### Searching crystals that contain thorium for a target maximum zone-centre phonon frequency without LO shift

Here, 13 crystals that contain thorium are candidates. One of them should have a maximum zone-centre phonon frequency without LO shift of 425 cm⁻¹, within 40 cm⁻¹. The candidates are calculated one by one with r2SCAN, using the unnamed code. For each candidate, volume per atom has already been calculated. The results are given in the table.

| candidate | volume per atom (Å³) |
|---|---|
| ThRh2Si2 (I4/mmm) | 17.050 |
| ThSbTe (P4/nmm) | 30.272 |
| ThMoB4 (Cmmm) | 11.376 |
| ThGeO4 (I4_1/a) | 12.770 |
| ThCs2F6 (P-62m) | 19.370 |
| Th2BiN2 (I4/mmm) | 23.433 |
| Th2Ag (I4/mcm) | 28.038 |
| ThNi2H2 (P6/mmm) | 11.303 |
| ThAl2Au2 (P4/nmm) | 20.128 |
| ThGa2C (R-3m) | 19.255 |
| ThCo2 (cubic Laves) | 15.375 |
| ThZn2 (P6/mmm) | 21.464 |
| ThAl2C (R-3m) | 19.585 |

Earlier results for crystals that contain thorium show that those with a larger volume per atom mostly have a lower maximum zone-centre phonon frequency without LO shift. This is used to guide the choice.

The first candidate is ThMoB4. Its maximum zone-centre phonon frequency without LO shift comes out as 868 cm⁻¹. This is too high. So a crystal with a larger volume per atom is taken next: ThCs2F6, with 19.370 Å³. It gives 441 cm⁻¹. With this crystal, the search is complete after two runs.